## Which biaxial strain in the (11-20) plane gives Si3N4 (P31c) the band gap we want

Here's the question. At what biaxial strain in the (11-20) plane does the band gap of Si3N4 (P31c) reach 4.358 eV, within 0.009 eV? We answer it with PBEsol calculations in SIESTA. We can't pick any setting we like. We can run at -1.5, -1, -0.5 and 0 %, and only there.

Let's begin at 0 %. We get 4.471 eV. The first run used the extreme setting. Its value came out too high. That leaves one direction. We try -1 % and get 4.357 eV.

That is inside the tolerance. We end the search after two runs. Interpolated between the runs, the setting for exactly 4.358 eV is about -0.991 %.